Target: a mean nearest-neighbour distance of 2.0551 Å, within 0.0300 Å. Candidates: 11 crystals of space group Imma. Each is calculated with PET-OMat-S in UPET 0.3.1, one at a time.

We already have the mean atomic mass for every candidate, as follows.

| candidate | mean atomic mass (u) |
|---|---|
| W2Si3Ge | 87 |
| SiGe4 | 64 |
| InGaZnO4 | 45 |
| TaNbS5 | 62 |
| BaPbO3 | 79 |
| MgTiPtO4 | 47 |
| Zn2SnO4 | 45 |
| GaInAs2 | 84 |
| LiAuIr | 132 |
| ZnSnH6 | 24 |
| W2TeO9 | 53 |

Earlier results for crystals of space group Imma show that those with a higher mean atomic mass mostly have a larger mean nearest-neighbour distance. This guides the choice.

First candidate: TaNbS5. Result: 2.3523 Å. The result exceeds the target. We move to InGaZnO4, with a lower mean atomic mass of 45 u, and get 2.0513 Å. This crystal is the one that was looked for.